Here the task is to find, among 8 crystals of space group C2/m that contain nitrogen, a crystal with a band gap of 2.3 eV, within 0.1 eV. The band gap is calculated in VASP 6.6.1 with r2SCAN, candidate by candidate. The geometries come from an earlier relaxation with PBEsol. The candidates and their known mean atomic masses are as follows.

```
candidate  mean atomic mass (u)
Zr5C2N3                   52.22
Ta2Nb2VN5                 66.87
YAl3N4                    28.23
Sc2AlN3                   26.49
ZrHf3N4                   85.34
Al5GaN6                   24.06
Sb4N3F3                   58.61
Sc3InN4                   38.21
```

Previous results for crystals of space group C2/m that contain nitrogen show mean atomic mass and band gap mostly moving in opposite directions, those with a higher mean atomic mass having a smaller band gap. This guides the selection. For Sb4N3F3, the first candidate, the calculated band gap is 0.5 eV. The value falls short of the target, so the search moves to a lower mean atomic mass, taking YAl3N4 (28.23 u). Its result is 2.2 eV. The value matches 2.3 eV within the tolerance, so this is the crystal sought.